Question: which biaxial strain in the (0001) plane brings the strain normal to the plane of GaIn3N4 (P3m1) to 0.9 %, within 0.2 %? Method: CHGNet 0.3.0 in the chgnet package. The choice of setting is limited to -2, -1, +1 and +2 %.

The first run, at -2 %, gives 1.8 %. The value so far is too high. It is known that a crystal that is stretched in a plane usually gets thinner across it. The next setting is therefore +1 %. It gives -1.1 %. A linear estimate from the last two runs puts the target near -1.1 %. The run is made at -1 %, the closest available setting. The result is 0.9 %. That is within the allowed distance from 0.9 %. The search is complete.